The question here is at which pressure the lattice parameter c of Ba2YCu3O8 (P4/mmm) reaches 11.07 Å, within 0.01 Å. Calculations with PBEsol in VASP 6.6.1 answer it. Since the calculations can only be done at 0, 2, 4 and 8 GPa, the question really comes down to which of these settings gets closest.

A first run at 4 GPa gives 11.20 Å. The current result is too high, and pressure usually shortens the lattice parameters. Putting those two together, the next setting to try was 8 GPa. It gave 11.07 Å. This is close enough to the target of 11.07 Å, and the search ends after two runs.